### Screening crystals of space group I-4 by elastic constant C44

Target: an elastic constant C44 of 29.29 GPa, give or take 1.00 GPa. Candidates: 13 crystals of space group I-4. Method: PET-OMAD-S in UPET 0.3.1, one crystal per run.

Known mean nearest-neighbour distances of the candidates, from earlier calculations:

| candidate | mean nearest-neighbour distance (Å) |
|---|---|
| AlIn4SbAs4 | 2.572 |
| SiGe5N8 | 1.807 |
| GaAuSiSe4 | 2.359 |
| Ca2SiSnP4 | 2.420 |
| CuAgHgSnS4 | 2.353 |
| ZnCuAgSiS4 | 2.232 |
| Ge5SnPb4 | 2.699 |
| CdCu2GeTe4 | 2.588 |
| GaPO4 | 1.593 |
| VInHg2As4 | 2.457 |
| ZnCuAgGeS4 | 2.297 |
| BeSO4 | 1.504 |
| ZnIn2S4 | 2.376 |

For crystals of space group I-4, earlier results point one way: a larger mean nearest-neighbour distance mostly comes with a lower elastic constant C44. The choice of candidate follows this. The first run, for BeSO4, gives 42.19 GPa. Since that is too high, we pick a crystal with a larger mean nearest-neighbour distance, namely GaPO4 at 1.593 Å. It gives 28.72 GPa. So this is the crystal we were looking for.